Which of 13 films that contain oxygen has an electron affinity of 2.03 eV, within 0.10 eV? Candidates are calculated one at a time with HSE06@PBE in GPAW. No relaxation was part of these runs. The structures had already been relaxed with PBE.

From earlier runs, the band gap of each candidate is as follows.

| candidate | crystal structure | film | band gap (eV) |
|---|---|---|---|
| AlInO3(010) | Cc | 6.1 Å | 3.60 |
| Si2N2O(010) | Cmc2_1 | 8.3 Å | 4.42 |
| MoPbO4(001) | I4_1/a | 9.2 Å | 4.09 |
| LiNbO3(10-11) | R-3 | 4.3 Å | 5.02 |
| In2Si2O7(110) | C2/m | 10.5 Å | 3.86 |
| LiAlO2(11-20) | R-3m | 8.5 Å | 5.18 |
| Ga2O3(100) | C2/m | 18.2 Å | 3.68 |
| GeSnO4(010) | P2_12_12 | 10.2 Å | 2.94 |
| TaAlO4(110) | C2/m | 7.2 Å | 5.90 |
| Bi2SO2(101) | I4/mmm | 3.7 Å | 2.56 |
| CaHfO2F2(11-20) | R3m | 3.7 Å | 5.72 |
| MgZnO2(010) | C2/m | 7.6 Å | 2.45 |
| ZrHfO4(010) | Pmmn | 3.6 Å | 5.54 |

Guiding the choice: in earlier results for films that contain oxygen, those with a larger band gap mostly had a smaller electron affinity.

1. For ZrHfO4(010), the first candidate, the calculated electron affinity is 1.87 eV.
2. With the value too low, LiAlO2(11-20) comes next for its smaller band gap of 5.18 eV, and it gives 2.04 eV.

The search ends with LiAlO2(11-20), which gives 2.04 eV, close enough to 2.03 eV.